Tuning the minimum direct gap of Si3GeO8 (Pmmm) by biaxial strain in the (001) plane

At which biaxial strain in the (001) plane does the minimum direct gap of Si3GeO8 (Pmmm) reach 2.80 eV, within 0.03 eV? vdW-DF-cx calculations in SIESTA are used to find out. Runs are restricted to 0, +0.8, +1.6 and +2.4 %, with no intermediate settings possible.

A first calculation at 0 % returns 3.40 eV. Too high a value from the first run, made at the outermost setting, leaves one side to search. Running +0.8 % next yields 3.20 eV. A linear estimate from the last two points gives about +2.40 %. The closest setting available, +2.4 %, gives 2.80 eV. This is within the tolerance, so the search ends after three runs.

The runs, in the order in which they were made:

| strain (%) | minimum direct gap (eV) |
|---|---|
| 0 | 3.40 |
| 0.8 | 3.20 |
| 2.4 | 2.80 |